Matching a wanted density of states near the Fermi level across crystals that contain indium

Sought among 15 crystals that contain indium: a density of states near the Fermi level of 0.521 states/eV per atom, within 0.010 states/eV per atom. Candidates are calculated one at a time with PBE in VASP. Earlier calculations give the mean nearest-neighbour distance of each candidate:

```
candidate     structure  mean nearest-neighbour distance (Å)
AlInP2             R-3m                                2.606
In2Au2Bi           P3m1                                2.885
InPt5As          P4/mmm                                2.637
NaIn          CsCl type                                3.286
In2AsP             R-3m                                2.800
AlGaInBSb4           Cm                                2.530
TaInS2         P6_3/mmc                                2.588
In2CuSn            P3m1                                2.883
AlGa2InAs2N2       P3m1                                2.175
InC6             P6/mmm                                1.767
InNi2Sn         Heusler                                2.746
InAg4              Ccce                                2.832
NaInO            P4/mmm                                2.308
LaInBi           I4_1md                                3.143
InAg               P3m1                                2.973
```

Previous results for crystals that contain indium mostly pair a larger mean nearest-neighbour distance with a higher density of states near the Fermi level, and candidates are chosen accordingly.

Candidate 1 is In2CuSn, with a density of states near the Fermi level of 0.464 states/eV per atom.

Below the target, so a larger mean nearest-neighbour distance is tried next. InAg, at 2.973 Å, gives 0.340 states/eV per atom.

For InAg the value went the wrong way, so mean nearest-neighbour distance is not the only factor. Continuing. Since the result falls short, the next pick has a larger mean nearest-neighbour distance: NaIn at 3.286 Å, yielding 0.522 states/eV per atom.

The search ends with NaIn at 0.522 states/eV per atom, meeting 0.521 states/eV per atom after three runs.